### The pressure at which HfSnO4 (R-3m) attains a prescribed density

Calculations with PBEsol in VASP 6.6.1 are used to find the pressure at which the density of HfSnO4 (R-3m) matches 9.70 g/cm³, with a tolerance of 0.03 g/cm³. Runs were possible at 0, 5, 10, 15 and 20 GPa only, and the discussion below is confined to these settings.

At 0 GPa, the initial calculation yields a value of 9.27 g/cm³. At 5 GPa, the calculation gives 9.46 g/cm³. This setting was selected because the preceding value was too low and because pressure raises the density.

The straight line defined by the last two results crosses the target at roughly 11.3 GPa. The run at 10 GPa, the nearest setting, gives 9.64 g/cm³. The value moved towards the target but did not reach it. A calculation further along, at 15 GPa, gives 9.81 g/cm³. A linear interpolation between the results for 10 GPa and 15 GPa suggests that the target of 9.70 g/cm³ would be reached at approximately 11.8 GPa. These two settings are neighbours, however, and neither yields a result within the tolerance, so the search ends without a match. The closer of them is 10 GPa, with 9.64 g/cm³.